**Search over biaxial strain in the (001) plane for a target density of AlGaIn3As3P2 (Cm)**

I wanted to find the biaxial strain in the (001) plane at which the density of AlGaIn3As3P2 (Cm) reaches 4.838 g/cm³, within 0.007 g/cm³, using PBEsol calculations in VASP 6.6.1. Calculations can be carried out at 0, +1, +2 and +3 % and at no other setting.

Starting point: 0 %, result 4.883 g/cm³.

At this point the result is too high. I know that stretching a crystal usually lowers its density, so the next setting to try is +1 %. It gave 4.835 g/cm³.

The result lies within the tolerance of the target, so no further runs are needed.

I estimate by interpolation that exactly 4.838 g/cm³ is reached at about +0.94 %.